Search among films with (100) faces for a set ionisation energy

Among 12 films with (100) faces, one with an ionisation energy of 6.04 eV (tolerance 0.05 eV) is sought. The ionisation energy is calculated candidate by candidate using PBE+D3(BJ) in CP2K 2026.2. The crystal structures were relaxed beforehand with PBEsol.

Previously calculated values of the band gap are as follows for each candidate.

| candidate | crystal structure | film | band gap (eV) |
|---|---|---|---|
| AlInO3(100) | C2/m | 18.9 Å | 2.53 |
| LiGaS2(100) | Pna2_1 | 6.5 Å | 2.46 |
| K2HgO2(100) | I4/mmm | 3.9 Å | 1.83 |
| LaTeF(100) | P4/nmm | 4.3 Å | 2.02 |
| KLaC2O6(100) | Pmn2_1 | 10.2 Å | 3.49 |
| AlInAg2Se4(100) | I-4 | 12.0 Å | 0.44 |
| In5As2P3(100) | I-4m2 | 4.2 Å | 1.66 |
| AlGa4AsP4(100) | Imm2 | 7.8 Å | 1.18 |
| Bi2SeO2(100) | I4/mmm | 7.7 Å | 1.40 |
| Na3LiAgBr2Cl3(100) | Imm2 | 7.9 Å | 2.39 |
| AlGa4P5(100) | I-4m2 | 5.8 Å | 0.39 |
| Al3AsP2(100) | Imm2 | 3.9 Å | 2.20 |

The choice is guided by earlier results for films with (100) faces: in these, the ionisation energy is mostly higher where the band gap is larger.

The search starts with Na3LiAgBr2Cl3(100), which gives 5.49 eV. Since this lies below the target, the next candidate is AlInO3(100), with a larger band gap of 2.53 eV. It gives 6.69 eV. Too high, so LiGaS2(100) is chosen next for its smaller band gap of 2.46 eV. Its result is 6.02 eV. This crystal is therefore the one that was looked for, and no further candidates need checking.